The question here is which biaxial strain in the (100) plane brings the strain normal to the plane of Ti5CoSb2 (I4/mcm) to −1.99 %, with a tolerance of 0.20 %. The runs were done with PBE in the unnamed code. The set of possible settings is limited to -3, -1.5, +1.5 and +3 %.

We start at −1.5 % and obtain 1.25 %. The current result is too high. We know that a crystal that is stretched in a plane usually gets thinner across it, so we move to +1.5 %, and the value there is −1.07 %. From the last two runs, a linear estimate places the target at about +2.7 %. At +3 %, the nearest available setting, we obtain −2.10 %. That is within the tolerance, which ends the search after three runs.